This section determines the pressure that brings the lattice parameter a of Ag2GePbO4 (P-3m1) to 3.2000 Å, to within 0.0050 Å, using r2SCAN as implemented in the unnamed plane-wave code. Calculations are available only at the settings 0, 2, 4 and 6 GPa.

Starting at 0 GPa, the calculation produces 3.3049 Å.

The value so far is too high. Since pressure usually shortens the lattice parameters, the next run used 4 GPa, which gave 3.2323 Å.

A linear estimate from the last two results places the target near 5.8 GPa. The closest setting that can be used is 6 GPa, and it yields 3.2007 Å.

Since this value is within the tolerance of the target value, no further runs are needed.